The goal is a mean nearest-neighbour distance of 2.051 Å for HfO2 (I4_1/amd), with a tolerance of 0.001 Å, and the setting we vary is the biaxial strain in the (001) plane. Each run is a MACE-MPA-0+D3(BJ) calculation in MACE 0.3.16. The set of possible runs is limited to -1, -0.5, 0, +0.5 and +1 %.

At +1 %, the first calculation comes out at 2.077 Å. The current value is too high. It is known that stretching a crystal usually moves its atoms apart. Following that, the next setting is 0 %, with a result of 2.063 Å. A straight line through the last two results hits the target at roughly -0.86 %. The nearest setting to that is -1 %, which gives 2.049 Å. We've bracketed the target between -1 % and 0 %. So we go to -0.5 %, between the two, and get 2.056 Å. Neither -1 % nor -0.5 % gives a result within the tolerance of the goal, even though 2.051 Å lies between them and they are neighbours. The closer one is -1 %, which gives 2.049 Å. Interpolating linearly between the two results, we would expect to reach the target at about -0.86 %.

The table below gathers the runs we just walked through, listed in the order they were done.

```
strain (%)  mean nearest-neighbour distance (Å)
1                                         2.077
0                                         2.063
-1                                        2.049
-0.5                                      2.056
```